The net spin moment per atom of films with (11-20) faces and the search for a target value

Which of 16 films with (11-20) faces has a net spin moment per atom of 1.127 μB, within 0.060 μB? To answer this, candidates are calculated one after another with PBEsol in VASP 6.6.1.

Earlier calculations provide the density of states near the Fermi level of each candidate, as listed below.

| candidate | crystal structure | film | DOS within 0.2 eV of the Fermi level (states/eV per atom) |
|---|---|---|---|
| Ni6Pt(11-20) | R-3m | 5.1 Å | 1.99 |
| FePd(11-20) | R-3m | 8.0 Å | 0.84 |
| MnPdTe2(11-20) | P-3m1 | 4.1 Å | 0.65 |
| CrFeTeSe(11-20) | P3m1 | 7.7 Å | 0.82 |
| HoScSb2(11-20) | R-3m | 4.2 Å | 1.21 |
| MnFeNiPt(11-20) | R3m | 4.0 Å | 1.21 |
| CoPd(11-20) | R-3m | 6.6 Å | 1.27 |
| Fe2Ni2AsP(11-20) | R-3m | 3.7 Å | 0.62 |
| TiSbO3(11-20) | R3m | 8.5 Å | 0.50 |
| CoCuPt(11-20) | P3m1 | 4.0 Å | 1.31 |
| CoNiPt2Si2(11-20) | R3m | 5.7 Å | 0.77 |
| CoAg(11-20) | – | 8 Å, Ag at the surface | 1.06 |
| Zr3TiW2C6(11-20) | – | 9 Å, Ti at the surface | 0.38 |
| FeNiAs2(11-20) | – | 7 Å, Fe at the surface | 0.76 |
| Fe2Pd3Te5(11-20) | – | 10 Å, Fe at the surface | 0.78 |
| Co6Cu(11-20) | R-3m | 3.7 Å | 1.29 |

For films with (11-20) faces, earlier results show that a higher density of states near the Fermi level mostly goes with a larger net spin moment per atom, and the choice of candidates followed this trend.

The first candidate is Co6Cu(11-20), and its net spin moment per atom comes out as 1.526 μB. This is too high, so a crystal with a lower density of states near the Fermi level is next: CoAg(11-20), whose density of states near the Fermi level is 1.06 states/eV per atom. It gives 0.832 μB. Because this is too low, we move to a higher density of states near the Fermi level and calculate CoPd(11-20), whose density of states near the Fermi level is 1.27 states/eV per atom. This gives 1.109 μB. The result matches the target of 1.127 μB within the tolerance, so this crystal is the one sought.